# Finding the biaxial strain in the (001) plane at which Zr2HfTiSi4 (Pm) reaches a chosen mean nearest-neighbour distance

Suppose we need Zr2HfTiSi4 (Pm) with a mean nearest-neighbour distance of 2.6221 Å, within 0.0020 Å. Which biaxial strain in the (001) plane achieves this? Calculations with vdW-DF2 in SIESTA will tell. Calculations are available only at the following settings: 0, +1, +2 and +3 %.

At +2 %, the first result is 2.6550 Å.

The value so far is too high. Because stretching a crystal usually moves its atoms apart, the next setting should lie on the side this indicates, so we try 0 %. It gives 2.6208 Å.

So 0 % is the answer, giving 2.6208 Å.

Between the runs, an interpolation puts exactly 2.6221 Å at roughly +0.08 %.